Dependence of the density of Ga6InAs7 (R3m) on pressure

Sought: the pressure that gives Ga6InAs7 (R3m) a density of 5.3 g/cm³ ± 0.1 g/cm³. Method: PBEsol. Program: VASP. Calculations are available only at 0, 2, 4, 6 and 8 GPa.

Run 1: 8 GPa, result 5.9 g/cm³. The result is too high. The next setting, 6 GPa, was taken on the side indicated by the fact that pressure raises the density. It gave 5.8 g/cm³.

The last step went in the right direction but not far enough. The next run, at 4 GPa, gives 5.6 g/cm³. The target has not yet been reached in this direction. At 0 GPa, further on, the value is 5.3 g/cm³. This is within the tolerance of the target, and the search ends.